There are 13 crystals of space group P3m1 to choose from, and the goal is a minimum direct gap of 2.300 eV within 0.100 eV. Candidates are calculated in turn with PBE0 in PySCF 2.15.1. These runs start from structures that had already been relaxed with PBE.

The table below gives the known mean atomic mass of each candidate.

| candidate | mean atomic mass (u) |
|---|---|
| Al2InSb3 | 89.01 |
| YGaN2 | 46.66 |
| Pb2TeSe | 155.24 |
| YGaSb2 | 100.54 |
| GaAlN2 | 31.18 |
| Cd2Hg2SeS3 | 100.14 |
| SiGe2C3 | 34.90 |
| SiPbC2 | 64.83 |
| ZnHgSe2 | 105.98 |
| Si3Sn | 50.74 |
| Cd2TeSe | 107.85 |
| LiAuCl2 | 68.70 |
| Cd2HgSeS2 | 94.75 |

The choice follows a trend seen in earlier results for crystals of space group P3m1: those with a higher mean atomic mass mostly have a smaller minimum direct gap. I started with YGaN2 and got a minimum direct gap of 2.724 eV. That is too high, so the next pick has a higher mean atomic mass: SiPbC2, with 64.83 u. It gives 2.294 eV. That is within the tolerance, so this crystal is the one being looked for.